Using PBE in VASP 6.6.1, I searched for the strain along [0001] under uniaxial stress that brings the transverse strain of MgZnSe2 (R-3m) to 0.5 %, within 0.1 %. The settings are limited to -2, -1, +1 and +2 %, so any run has to use one of them.

The search began at -1 %, with a result of 0.2 %. At this point the result was too low. It is known that a crystal that is stretched in one direction usually shrinks across it, and that told me which side to search on. The next setting was -2 %, with a result of 0.5 %. Since this lies within the tolerance, no further runs were needed. The search took two runs in total.